For Na2SbH2Cl (Pm), we search for the pressure that brings the volume per atom to 20.4 Å³, allowing a deviation of 0.3 Å³. All runs use PBE in VASP. Only the following settings are available for runs: 0, 1, 2, 3 and 4 GPa.

Starting at 0 GPa, we find 23.3 Å³. At this stage the value is too high. Physics helps with the next step: pressure lowers the volume per atom. We therefore choose 1 GPa, which gives 20.5 Å³. We have reached the target of 20.4 Å³ within the tolerance, which ends the search.